Searching crystals that contain titanium for a given density of states near the Fermi level

One candidate at a time, PBEsol+SOC calculations in VASP give the density of states near the Fermi level of 14 crystals that contain titanium until one reaches 0.78 states/eV per atom, within 0.03 states/eV per atom. All crystals were relaxed with r2SCAN first.

Candidates with their known mean atomic mass:

| candidate | mean atomic mass (u) |
|---|---|
| Ti3Si (Pmmn) | 43 |
| Ti3Al2Ni2Cu3 (Amm2) | 51 |
| TiMoSiC3 (P3m1) | 35 |
| TiAl6Mo (Cmmm) | 38 |
| TiRh7 (Fm-3m) | 96 |
| TiNbAl6 (Cmmm) | 38 |
| Ti2AlN (R3m) | 34 |
| ZrTi3N4 (Pmmm) | 36 |
| KBaTi2O6 (Fm-3m) | 37 |
| HfTiF6 (Fm-3m) | 43 |
| TiGe2 (P6_222) | 64 |
| TiPd7 (Fm-3m) | 99 |
| Ti3Sn (Pmmn) | 66 |
| TiCoGe (P-62m) | 60 |

In earlier results on crystals that contain titanium, mean atomic masses and densities of states near the Fermi level mostly rise together: a higher mean atomic mass, a higher density of states near the Fermi level. That guides the choice.

TiAl6Mo comes first, with a density of states near the Fermi level of 0.26 states/eV per atom.

Below target, so Ti3Sn is chosen for its higher mean atomic mass of 66 u. It yields 1.11 states/eV per atom.

A straight line through the last two results puts the target at a mean atomic mass of about 55 u. Closest among those left is Ti3Al2Ni2Cu3 (51 u), which gives 0.94 states/eV per atom.

Above target, so Ti3Si is chosen for its lower mean atomic mass of 43 u. It yields 0.77 states/eV per atom.

With this result, the crystal sought is identified.